Finding the share of Sb replaced by As that gives Li3Sb (I4/mmm) a chosen density

At which share of Sb replaced by As does the density of Li3Sb (I4/mmm) reach 3.270 g/cm³, within 0.030 g/cm³? We answer this with PBEsol calculations in the unnamed plane-wave code. Our calculations admit no settings other than 0, 33.3, 66.7 and 100 %.

We start the search at 0 %, which gives 3.468 g/cm³. With the first run at the outermost setting and its value too high, all remaining settings lie on a single side. The calculation therefore continues with 33.3 %, which yields 3.273 g/cm³. After two runs, the setting 33.3 % yields 3.273 g/cm³ and so meets the target.